The question here is at which strain along the line at right angles to a shortest lattice vector under uniaxial stress the electron affinity of SnO2 (single layer) comes to 5.64 eV, to within 0.01 eV. Calculations with PBEsol in VASP 6.6.1 are used to find it. Keep in mind that runs are possible at -1, 0, +1 and +2 % and at no other settings.

The first run, at 0 %, gives 5.66 eV. Since the result is too high and one run does not show which way to move, a second run follows at +1 %. It yields 5.69 eV. A linear estimate from the last two runs points to about -0.7 %. The nearest setting we can use is -1 %, and it gives 5.64 eV. With this, the target of 5.64 eV is met within the tolerance, and we stop.

Let us collect the runs from this section in one table, keeping the order in which they were done.

\begin{tabular}{lr}
\hline
strain (\%) & electron affinity (eV) \\
\hline
0 & 5.66 \\
1 & 5.69 \\
-1 & 5.64 \\
\hline
\end{tabular}